The share of S replaced by Se at which the lattice parameter c of CuInS2 (P-4m2) reaches 5.4943 Å, within 0.0100 Å, was determined by calculations with PBEsol in VASP. Calculations are restricted to the settings 0, 12.5, 62.5, 87.5 and 100 %, and no others can be run.

The search was started at 87.5 %, where 5.7063 Å was obtained. Too high a value was obtained, and one run does not show which way to go. A second run at 100 % gave 5.7400 Å. By a linear estimate through the last two runs, about 9 % would be needed. At 12.5 %, the nearest setting available, 5.4906 Å was obtained. The tolerance is met by this value, so the search was concluded.

A complete list of the runs is given below, in chronological order.

\begin{tabular}{lr}
\hline
share replaced (\%) & c (Å) \\
\hline
87.5 & 5.7063 \\
100 & 5.7400 \\
12.5 & 5.4906 \\
\hline
\end{tabular}